For NbMnB4 (Pmmm) we search for the strain along [010] under uniaxial stress that gives a volume per atom of 8.44 Å³ within 0.02 Å³. Each run is a PBEsol calculation in the unnamed code. The setup allows runs at -3, -1.5, 0, +1.5 and +3 % and at nothing in between.

A first calculation at 0 % yields 8.37 Å³. Our last value was too low, and since stretching a crystal usually gives it more volume, we know where to look next. The run at +3 % gives 8.53 Å³. A straight line through the last two runs reaches the target at about +1.3 %. The nearest setting we can use is +1.5 %, and it gives 8.45 Å³. This is close enough to the target of 8.44 Å³, and the search stops after three runs.